VASP calculations with PBEsol guide the search. The target is a volume per atom of 27.391 Å³ for GaIn3As4 (Pmm2), within 0.300 Å³. We vary the share of As replaced by Sb. The runs exist for 0, 12.5, 50, 75 and 100 %, and for no other settings.

Run one uses 100 % and yields 33.069 Å³.

The first run used a setting at one end of the range and gave a value that is too high. Only settings on one side remain. The next run therefore uses 50 %, which gives 29.832 Å³.

A straight line through the last two runs reaches the target at about 12 %. The nearest available setting is 12.5 %. It gives 27.550 Å³.

That is close enough to 27.391 Å³, and we stop here after three runs.